CaF2 (fluorite): band gap against biaxial strain in the (110) plane

For CaF2 (fluorite), the band gap should be 7.897 eV, within 0.020 eV. Which biaxial strain in the (110) plane gives this? SCAN+rVV10 calculations in VASP are used to find out. We can run the calculation at -3, -1.5, 0, +1.5 and +3 % only.

The calculation at +3 % comes first. It gives 7.637 eV. Run one used an end setting and came out too low. That leaves settings on one side only. Next is 0 %, which gives 7.898 eV. This is within the tolerance of the target value. We stop here after two runs.